## Determination of the biaxial strain in the (001) plane that yields a prescribed mean nearest-neighbour distance in GeSn5N8 (Pm)

At which biaxial strain in the (001) plane does the mean nearest-neighbour distance of GeSn5N8 (Pm) come to 2.010 Å, within 0.001 Å? This is determined below with PBE in the unnamed code. The settings considered here are restricted to 0, +1, +2 and +3 %.

An initial run is made at 0 % and results in 1.998 Å.

It is known that stretching a crystal usually moves its atoms apart. With the current value too low, the calculation was therefore repeated at +2 %, which yielded 2.006 Å.

From a straight line through the two most recent results, the target is expected at about +3.0 %. The run is made at +3 %, the nearest available setting, and gives 2.010 Å.

This lies within the tolerance, and the search was concluded after three runs.

In the table below, the runs are reproduced in the order in which they were made.

| strain (%) | mean nearest-neighbour distance (Å) |
|---|---|
| 0 | 1.998 |
| 2 | 2.006 |
| 3 | 2.010 |